In this example, the shear strain between [001] and [100] is sought at which the minimum direct gap of PbO (Pbcm) reaches 2.44 eV, within 0.01 eV. The question is answered by calculations with r2SCAN+rVV10 in VASP. For the relaxation of the crystal structures, which was done before these calculations, PBE+D3(BJ) had been used. The choice of settings is limited, since a run can be set up only at 0, +2.25, +4.5 and +6.75 %.

First, the calculation is run at +2.25 %, giving 2.47 eV. This value is too high. From a single run it cannot be told in which direction to go, so a second run is made at +6.75 %. It gives 2.39 eV. If a straight line is drawn through the last two results, the target is reached at about +3.9 %. The run is made at the nearest available setting, +4.5 %, and gives 2.44 eV. The difference from the target, 2.44 eV, is now within the tolerance, so the search can be ended.